## Screening the c-axis lattice thermal conductivity at 300 K of crystals that contain selenium

Which of 10 crystals that contain selenium reaches a c-axis lattice thermal conductivity at 300 K of 4.9 W/(m K), to within 0.5 W/(m K)? Candidates are calculated in turn with PET-MAD-S 1.6+D3(BJ) in UPET 0.3.1.

Known values of mean atomic mass for the candidates are as follows.

```
candidate	structure	mean atomic mass (u)
Be8Se5S3	I-4m2	35
MgCd4Te3Se2	R3m	101
MgZnSe2	P3m1	62
Cd3Te2Se	I-4m2	112
BiSeCl	P6_3mc	108
MoSe2	P6_3/mmc	85
MgZnSeS	P3m1	50
CdSe	wurtzite	96
Mg3Te2Se	I-4m2	68
HfSe2	CdI2 type	112
```

Earlier results for crystals that contain selenium show that those with a higher mean atomic mass mostly have a lower c-axis lattice thermal conductivity at 300 K, and this guides the choice of candidates.

Calculation starts with MgZnSe2, whose c-axis lattice thermal conductivity at 300 K comes out at 14.2 W/(m K). A value that is too high calls for a higher mean atomic mass, so MoSe2, whose mean atomic mass is 85 u, is calculated next, giving 1.4 W/(m K). With the result below the target, the search moves to a lower mean atomic mass and takes Mg3Te2Se (68 u), which gives 8.8 W/(m K). After three runs, the search stops short of its aim. The accumulated results and the guiding rule place the mean atomic mass of the wanted crystal between 68 u and 85 u. None of the remaining candidates lies in that interval, and the nearest value obtained was 1.4 W/(m K), for MoSe2.